This part looks for the biaxial strain in the (11-20) plane that gives AlGaBAs3 (P3m1) a density of 4.442 g/cm³, within 0.010 g/cm³. All runs use PBEsol in GPAW. Calculations are only available at the following settings: 0, +1, +2 and +3 %.

Our first run is at 0 % and gives 4.639 g/cm³. The value so far is too high. Since stretching a crystal usually lowers its density, the next setting to try is +1 %, which gave 4.574 g/cm³. Following a straight line through the last two runs, the target falls at about +3.0 %. So the next run is at +3 %, the nearest available setting, giving 4.444 g/cm³. That is within the tolerance, so the search stops here.